## The pressure at which BaHfO2F2 (R3m) reaches a chosen band gap

For BaHfO2F2 (R3m), the band gap is to be brought to 6.478 eV, within 0.005 eV, by choosing the pressure. Calculations with HSE06@PBE in GPAW 26.7.0 at different settings settle the question. Before these calculations, the structures were relaxed with PBE, which is not the method used for the values themselves. Here the available settings are 0, 1.5, 3 and 4.5 GPa, and results exist for no others.

The first run, at 1.5 GPa, gives 6.414 eV.

This is too low, and with a single run it is not clear which way to go, so a second run is made at 4.5 GPa. It gives 6.479 eV.

That is close enough to the target, and the search is complete after two runs.